### Searching among crystals that contain ruthenium for a set value of formation energy

The goal is to find, among 10 crystals that contain ruthenium, a crystal with a formation energy of -0.52 eV/atom. A deviation of 0.03 eV/atom is accepted. The formation energy of each candidate is computed separately with RPA@r2SCAN in VASP 6.6.1. Structural relaxation was done separately, using r2SCAN. For every candidate, the mean atomic mass is known in advance. It is listed below.

```
candidate   structure  mean atomic mass (u)
Ru2WMo         P4/mmm                 120.5
Ru2SiGe       Heusler                  75.7
NbCo2Ru        P4/mmm                  78.0
PtRu          WC type                 148.1
HfInIrRu        F-43m                 146.7
IrRu          WC type                 146.6
IrRu             R-3m                 146.6
RuSi        CsCl type                  64.6
AlRu        CsCl type                  64.0
Al4Co2RhRu     I4/mmm                  53.7
```

Among crystals that contain ruthenium, a higher mean atomic mass mostly goes with a higher formation energy. The search uses this rule to choose the next candidate.

The search begins with NbCo2Ru, which gives a formation energy of -0.10 eV/atom. This is too high. A crystal with a lower mean atomic mass is next: AlRu, with 64.0 u. It gives -0.65 eV/atom. A straight line through the last two results puts the target at a mean atomic mass of about 67.3 u. Of the crystals left, RuSi comes nearest with 64.6 u, and it gives -0.58 eV/atom. Too low, so we move to a higher mean atomic mass. The candidate is Ru2SiGe, at 75.7 u. The calculation yields -0.38 eV/atom. The search ends here without a match. The results so far and the search rule place the wanted crystal at a mean atomic mass between 64.6 u and 75.7 u. None of the untried candidates has a mean atomic mass in that range. The closest result was that of RuSi, at -0.58 eV/atom.